Finding a crystal with a chosen Young's modulus among crystals of space group P1 that contain sulfur

Which of 12 crystals of space group P1 that contain sulfur has a Young's modulus of 60 GPa, within 2 GPa? To find out, I calculated the Young's modulus for one candidate at a time. I used PET-MAD-S 1.6 in UPET.

The table below lists the volume per atom of each candidate. These values come from earlier calculations.

```
candidate       volume per atom (Å³)
Zn4Cd8Te4Se3S5                27.136
AlTlCu2SeS3                   21.037
Mg4Ga2Ag2Se3S5                23.447
Zn4Cd8Te4Se5S3                27.752
Zr4Se3S5                      22.172
K4Se3S3                       29.673
CdCu2SnSe2S2                  22.822
Cd12TeSeS10                   26.333
HfSn3TeSe2S5                  25.572
Ba2Se3S                       32.722
In2Se2S                       28.323
AlGaCu2SeS3                   19.241
```

We use a trend to guide the search. For crystals of space group P1 that contain sulfur, earlier results link a larger volume per atom to a lower Young's modulus in most cases. The first candidate is K4Se3S3. Its Young's modulus comes out as 22 GPa. This result is too low. So the next candidate should have a smaller volume per atom. I chose CdCu2SnSe2S2, with a volume per atom of 22.822 Å³. It gives 60 GPa. The target of 60 GPa is met within the tolerance. The search over crystals took two runs.